# Worked solution: matching the maximum zone-centre phonon frequency without LO shift of H3SeC4 (P2_1/c) by choice of pressure

Here I determine the pressure at which H3SeC4 (P2_1/c) reaches a maximum zone-centre phonon frequency without LO shift of 3308 cm⁻¹, within 2 cm⁻¹, by calculation with HSE06+D3(BJ) in the unnamed code. I can only carry out calculations at 0, 1.5, 3 and 6 GPa and at no other setting.

Starting at 0 GPa, I get 3261 cm⁻¹. I began with the setting at the end of the range. The value there is too low, so the remaining candidates all lie on one side, and I continue with 3 GPa, which gives 3287 cm⁻¹.

I draw a straight line through the last two results. It meets the target near 5.4 GPa, so I run at 6 GPa, the closest setting, and get 3308 cm⁻¹. With this I have met the target of 3308 cm⁻¹ after three runs.